ZnS (zinc blende): finding the right strain along [001] under uniaxial stress for a target volume per atom

What strain along [001] under uniaxial stress puts the volume per atom of ZnS (zinc blende) at 19.113 Å³? Within 0.009 Å³ is good enough. We try settings one by one with PBEsol in the unnamed code. Runs are possible at -2, -1, 0, +1 and +2 %. That's the full list.

We start at 0 %. That gives 19.211 Å³.

So far the value is too high. We know that stretching a crystal usually gives it more volume. So the next setting is -2 %. It gives 19.117 Å³.

So the answer is -2 %, with 19.117 Å³. We needed two runs to get there.